The target is an ionisation energy of 5.10 eV, within 0.10 eV, among 12 films with (100) faces. The ionisation energy is obtained for one candidate at a time from RPBE calculations in VASP. The crystal structures used here had previously been relaxed with PBE. The table below gives, for each candidate, the band gap from earlier calculations.

| candidate | crystal structure | film | band gap (eV) |
|---|---|---|---|
| Al2O3(100) | C2/m | 5.8 Å | 4.2 |
| Al2Ga3As5(100) | Imm2 | 8.1 Å | 1.2 |
| SnO2(100) | P4_2/nmc | 14.4 Å | 0.4 |
| K2PdAs2(100) | Cmcm | 13.2 Å | 0.2 |
| CuBiSeO(100) | P4/nmm | 4.0 Å | 0.5 |
| BaZnPF(100) | P4/nmm | 4.2 Å | 1.3 |
| GaIn4As5(100) | Imm2 | 8.6 Å | 0.9 |
| SiGeO4(100) | C2 | 4.2 Å | 4.2 |
| Si5Ge(100) | I-4m2 | 7.8 Å, H-capped | 1.3 |
| Si3GeSn2(100) | Imm2 | 4.2 Å, H-capped | 1.4 |
| AlIn2SbAs2(100) | Imm2 | 8.7 Å | 1.0 |
| Si2GeC(100) | Pmn2_1 | 8.6 Å | 0.4 |

In earlier results for films with (100) faces, the band gap and the ionisation energy mostly rise together: a larger band gap goes with a higher ionisation energy. This is used to select candidates.

A first calculation for GaIn4As5(100) yields 4.84 eV. As the value falls short of the target, the next candidate is chosen with a larger band gap. This is Al2Ga3As5(100) (1.2 eV), which yields 5.06 eV. This crystal is therefore the one sought, and the search ends.